**Screening crystals that contain vanadium for a target value of the formation energy**

Among 14 crystals that contain vanadium, one is sought whose formation energy equals −0.78 eV/atom within 0.04 eV/atom. The candidates are calculated one after the other with WC in GPAW. The mean nearest-neighbour distance of each candidate is known from earlier calculations and is listed below.

| candidate | mean nearest-neighbour distance (Å) |
|---|---|
| Ta2VC3 (P-3m1) | 2.1637 |
| VN (rock salt) | 2.0465 |
| VH (rock salt) | 1.9571 |
| VN (zinc blende) | 1.9047 |
| VPt (CsCl type) | 2.6762 |
| Zr2VC3 (P-3m1) | 2.2282 |
| Li2NbVO6 (R3) | 1.8420 |
| VAlFe2 (Heusler) | 2.4529 |
| Nb2VC3 (P-3m1) | 2.1621 |
| VN (NiAs type) | 2.0562 |
| VNiSi (half-Heusler) | 2.3543 |
| NbVN2 (Pmm2) | 2.1211 |
| V3Al (Pm-3n) | 2.4545 |
| VB2 (P6/mmm) | 1.9113 |

Since earlier results for crystals that contain vanadium show that a larger mean nearest-neighbour distance mostly accompanies a higher formation energy, this relation serves as a guide in choosing among the candidates.

For VH, the first candidate, the calculation gives −0.23 eV/atom.

As the value exceeds the target, the next candidate should have a smaller mean nearest-neighbour distance. This is Li2NbVO6, at 1.8420 Å, which gives −2.47 eV/atom.

The last two results, joined by a straight line, point to a mean nearest-neighbour distance of about 1.9288 Å. The nearest candidate left is VB2 (1.9113 Å), which gives −0.76 eV/atom.

As this agrees with the target value of −0.78 eV/atom within the tolerance, this crystal is the one sought.